The task for Bi2Sb2Te3Se3 (Pm) is to find the biaxial strain in the (001) plane that brings its mean nearest-neighbour distance to 2.907 Å, within 0.001 Å, using PBE+D3(BJ) calculations in VASP. Runs can be done at -1.5, -1, -0.5 and 0 % only.

The search starts at 0 %, which gives 2.910 Å.

Result too high at this point. It is known that stretching a crystal usually moves its atoms apart. Following that, −1 % was tried and gave 2.903 Å.

The target should fall at about −0.43 %, going by a straight line through the last two runs. −0.5 % is the nearest available choice and gives 2.907 Å.

Close enough to 2.907 Å. Done after three runs.